This search sought the biaxial strain in the (110) plane giving Zr2HfTiO8 (I-42m) a minimum direct gap of 3.528 eV, within 0.009 eV. All runs used PBEsol with ABINIT. Runs were possible only at -3, -2, -1 and 0 %.

A first calculation at 0 % returned 3.571 eV.
The search opened at an extreme setting. The value there exceeded the target, so the next run moved inward to -2 %, which yielded 3.454 eV.
From a straight line through the last two points, the target lay at about -0.7 %. A run at the nearest available setting, -1 %, returned 3.524 eV.
This was close enough to 3.528 eV to end the search. In total it took three runs.

The runs were carried out in the following order.

| strain (%) | minimum direct gap (eV) |
|---|---|
| 0 | 3.571 |
| -2 | 3.454 |
| -1 | 3.524 |